Screening crystals with the cubic perovskite structure for a wanted value of lattice parameter a

Here I look among 16 crystals with the cubic perovskite structure for one with a lattice parameter a of 6.0912 Å within 0.0900 Å, calculating each candidate in turn with PBEsol in VASP. I use the known mean atomic mass of the candidates, given in the following table.

```
candidate  mean atomic mass (u)
CaAgI3                    105.7
BaTiO3                     46.6
RbCdI3                    115.7
CsPbBr3                   116.0
KMgBr3                     60.6
CaTiO3                     27.2
CaTlH3                     49.5
LaAlS3                     52.4
PbTiO3                     60.6
BeTeSe3                    74.7
SrTiO3                     36.7
KZnF3                      32.3
NaSnI3                    104.5
CsPbCl3                    89.3
KSrCl3                     46.6
NaSrI3                     98.3
```

I choose using a trend from earlier results for crystals with the cubic perovskite structure: where the mean atomic mass is higher, the lattice parameter a is mostly larger as well.

For CaTiO3, my first candidate, I obtain 3.8432 Å. The value is too low, so the next candidate is NaSnI3, with a higher mean atomic mass of 104.5 u. It yields 6.1123 Å. NaSnI3 gives 6.1123 Å, which lies within the tolerance. So the answer is NaSnI3, found in two runs.